Which of 9 crystals that contain aluminium had an effective hole mass of 2.66 mₑ, within 0.02 mₑ? To find out, we calculated the effective hole mass of one candidate at a time, using LDA in SIESTA. We began by looking up the band gap of each candidate, which earlier calculations had already provided. These values are collected here.

| candidate | band gap (eV) |
|---|---|
| Al3InSe4 (Cm) | 1.0 |
| GaAlN2 (Cm) | 3.2 |
| GaAlSb2 (Cm) | 0.5 |
| Al3GaIn4N8 (Pm) | 1.0 |
| Al4SbAsP2 (Cm) | 0.7 |
| Al2Ga2InP5 (Cm) | 1.4 |
| Al4GaAs5 (Imm2) | 1.4 |
| TaNbAl2O8 (Cm) | 3.6 |
| Al2GaInS6 (P-3m1) | 0.7 |

Among crystals that contain aluminium, a larger band gap had mostly gone together with a larger effective hole mass in earlier results. This pattern helped us decide which candidate to try.

1. Our first calculation was for GaAlN2, which gave 0.61 mₑ.
2. This was too low, so next we chose a crystal with a larger band gap: TaNbAl2O8, whose band gap is 3.6 eV. It gave 2.66 mₑ.

That was close enough, and we had found the crystal we were after.